# Finding the pressure that gives Mn2AlB2 (Cmmm) a target volume per atom

Which pressure brings the volume per atom of Mn2AlB2 (Cmmm) to 8.704 Å³ within 0.020 Å³? PBEsol runs in VASP 6.6.1 decide it. Settings other than 0, 2.5, 5 and 7.5 GPa cannot be run.

First run at 0 GPa: 8.836 Å³.

Value too high. Because pressure lowers the volume per atom, the search moves to 2.5 GPa. Result: 8.741 Å³.

Still short of the target. Continuing to 5 GPa gives 8.655 Å³.

No setting meets the target. The target of 8.704 Å³ lies between the results for 2.5 GPa and 5 GPa, but neither is within tolerance. Closest is 2.5 GPa, with 8.741 Å³. A straight line between the two results reaches the target at about 3.6 GPa.